The aim is to find the share of W replaced by Mo at which WO3 (P6/mmm) has a Debye temperature of 617.56 K, to within 6.00 K. Each run uses r2SCAN in the unnamed code. Results can be obtained at 0, 33.3, 66.7 and 100 %, but not at intermediate settings.

The first run, at 66.7 %, gives 655.68 K. The result lies above the target. To learn which way to move, a second run is made at 100 %. It gives 707.72 K.

By a linear estimate from the two most recent runs, the target lies at about 42 %. At 33.3 %, the nearest available setting, the result is 616.30 K. The target is reached at 33.3 %, which gives 616.30 K.